The search concerns Ba2YNbO6 (Fm-3m): which biaxial strain in the (001) plane gives a mean nearest-neighbour distance of 2.2200 Å, within 0.0008 Å? It is carried out with r2SCAN in GPAW. No settings other than -0.75, 0, +0.75 and +1.5 % are available for runs.

The first run is made at 0 %. Result: 2.2168 Å. The value so far is too low. Since stretching a crystal usually moves its atoms apart, +1.5 % was run next. It gave 2.2225 Å. A straight line through the two latest results meets the target at about +0.84 %. The setting +0.75 % is taken as nearest and gives 2.2196 Å. The target is reached within the tolerance, and the search is stopped.